Tuning the lattice parameter c of Ta3VS10 (P4mm) by pressure

The question is at which pressure the lattice parameter c of Ta3VS10 (P4mm) comes to 11.44 Å to within 0.04 Å. It is answered by calculations with SevenNet-0 in SevenNet 0.13.0. No setting other than 0, 1, 2, 3 and 4 GPa can be used in the runs.

At 4 GPa the first result is 10.64 Å. At this stage the result is too low, and pressure usually shortens the lattice parameters. Setting 2 GPa is therefore run next. It gives 11.10 Å. Not far enough yet. The next setting, 1 GPa, lies further in the same direction and returns 11.26 Å. A straight line through the last two runs reaches the target at about -0.1 GPa. The nearest available setting is 0 GPa, which gives 11.42 Å. The result agrees with the target of 11.44 Å to within the tolerance, so the search is complete after four runs.